### Finding the biaxial strain in the (100) plane that gives HfTi2NiSi4 (Pm) the wanted density

Our question is this: which biaxial strain in the (100) plane brings the density of HfTi2NiSi4 (Pm) to 6.25 g/cm³, to within 0.01 g/cm³? To find out, we run calculations with PBEsol in SIESTA 5.4.2. Only the settings -0.75, 0, +0.75 and +1.5 % can be used for the runs, so we have to pick from this list.

Our first run is at +0.75 %. It gives 6.18 g/cm³.
So far the value is too low. Here some physics helps: stretching a crystal usually lowers its density. Following that, we try 0 % and get 6.24 g/cm³.
This falls within the tolerance, so the search is finished.